The task is to find, among 12 crystals of four elements, a crystal with a maximum zone-centre phonon frequency without LO shift of 518.25 cm⁻¹ within 20.00 cm⁻¹. We calculate one candidate after another with PBEsol, using VASP 6.6.1. From earlier calculations, I already know the volume per atom of every candidate:

| candidate | structure | volume per atom (Å³) |
|---|---|---|
| ZnSnPbCl6 | P312 | 25.992 |
| NbVCO | P3m1 | 9.869 |
| SrCaPBr | P4/mmm | 27.513 |
| Li2CdSnS4 | I-42m | 22.228 |
| SrSnCO | P3m1 | 18.644 |
| CdSnAsP | R3m | 26.679 |
| Al2GaBi2P | Imm2 | 27.455 |
| GaBiTeO6 | P312 | 12.883 |
| In2BSb2As | I-4m2 | 26.434 |
| CdSnTeSe | P4/mmm | 26.634 |
| In4As2PN | Cm | 23.848 |
| Al4InSb4P | I-4 | 28.089 |

For crystals of four elements, earlier results link a larger volume per atom to a lower maximum zone-centre phonon frequency without LO shift in most cases, and this guides the choice.

For the first candidate, Al4InSb4P, we obtain 385.99 cm⁻¹.

The value falls short of the target. We therefore try In4As2PN, which has a smaller volume per atom of 23.848 Å³, and obtain 451.33 cm⁻¹.

Drawing a straight line through the last two points, we find the target at a volume per atom of roughly 19.504 Å³. We choose SrSnCO, whose volume per atom of 18.644 Å³ lies closest, and obtain 516.57 cm⁻¹.

That is close enough to 518.25 cm⁻¹, and the search ends with this crystal.